Finding the shear strain between [110] and [001] that gives CdTe (zinc blende) the wanted band gap

So here's the problem: for CdTe (zinc blende), what shear strain between [110] and [001] gives a band gap of 0.649 eV, to within 0.006 eV? We'll work it out with PBEsol calculations in VASP. The set of possible runs is limited to 0, +1.5, +3 and +4.5 %.

Starting at +4.5 %, the result is 0.529 eV. So the opening run was at the edge of the range, and it gave too low a value. There is no room to go further out, which means every remaining candidate is on one side. We take +3 % next and get 0.568 eV. Using a straight line through the two latest runs, we'd expect the target at about −0.1 %. We run the nearest setting, 0 %, and get 0.646 eV. So the result falls within the tolerance, and the search is finished after three runs.